Which of 13 crystals that contain titanium has a formation energy of -1.33 eV/atom, to within 0.10 eV/atom? To find out, the formation energy is calculated for one candidate at a time with LDA in GPAW. The mean nearest-neighbour distance of every candidate is known from earlier calculations and is listed here.

| candidate | structure | mean nearest-neighbour distance (Å) |
|---|---|---|
| Ca2TiSnO6 | I4/m | 2.0312 |
| SrTiSnPbO6 | I-4 | 2.0781 |
| KTi2BiO6 | Fm-3m | 2.0832 |
| TiIrSb | half-Heusler | 2.6218 |
| Mg2HfTiO6 | R3 | 1.9528 |
| Ti3NbAl2C2 | P-6m2 | 2.2762 |
| TiPt | CsCl type | 2.6980 |
| TiAgRhRu | F-43m | 2.6466 |
| Ti4O | Pm-3m | 2.2040 |
| TiNbSi2 | Pmmm | 2.5648 |
| TiTaAlRu | P4mm | 2.6634 |
| TiSi4C5 | R3m | 1.8892 |
| TiSiO4 | F-43m | 1.6500 |

Earlier results for crystals that contain titanium show that those with a larger mean nearest-neighbour distance mostly have a higher formation energy as well, which helps to guide the choice.

The first candidate is TiIrSb, with a formation energy of -0.81 eV/atom.

To bring the value down, the next choice has a smaller mean nearest-neighbour distance: TiNbSi2, at 2.5648 Å, giving -0.51 eV/atom.

Here the rule of thumb fails: the value for TiNbSi2 moves away from the target, so the mean nearest-neighbour distance cannot be all that matters. The search carries on. Since the value is above the target, a crystal with a smaller mean nearest-neighbour distance comes next. Ti4O, whose mean nearest-neighbour distance is 2.2040 Å, yields -1.30 eV/atom.

Ti4O, at -1.30 eV/atom, meets the target, which brings the search to an end after three runs.